A search over share of Cr replaced by Al for the wanted volume per atom of Cr2CdS4 (spinel)

Which share of Cr replaced by Al brings the volume per atom of Cr2CdS4 (spinel) to 19.820 Å³? We accept anything within 0.020 Å³. To find out, we run PBE in VASP. Nothing between the listed points is computed. The available settings are 0, 25, 50, 75 and 100 %.

First try: 25 %. That gives 19.661 Å³. The result is too low. We need a second point to see the trend. At 0 % we get 19.599 Å³. A linear estimate from the last two points puts the target near 89 %. We run at 100 %, the closest available setting. That gives 19.916 Å³. From a straight line through the last two runs, the target sits at roughly 70 %. Running at 75 %, the closest option, gives 19.821 Å³. This is close enough. The run at 75 % gives 19.821 Å³. The search needed four runs.